## Mean nearest-neighbour distance of InP (wurtzite) as a function of thickness of a film with (10-10) faces

The aim is to find the thickness of a film with (10-10) faces for which InP (wurtzite) has a mean nearest-neighbour distance of 2.5166 Å, with a tolerance of 0.0010 Å. Each run is a calculation with PBE in VASP. Calculations are available only at the following settings: 3.6, 7.3, 10.9 and 14.5 Å.

At 14.5 Å, the first run gives 2.5465 Å.
With the first run at the edge of the range and its value too high, there is just one direction left. We continue with 10.9 Å and obtain 2.5368 Å.
The last step went the right way but not far enough, so the next run is at 7.3 Å, further on. It gives 2.5223 Å.
The step helped but did not reach the target, so we continue in the same direction to 3.6 Å. The result is 2.5166 Å.
The result lies within the tolerance, and no further runs are needed.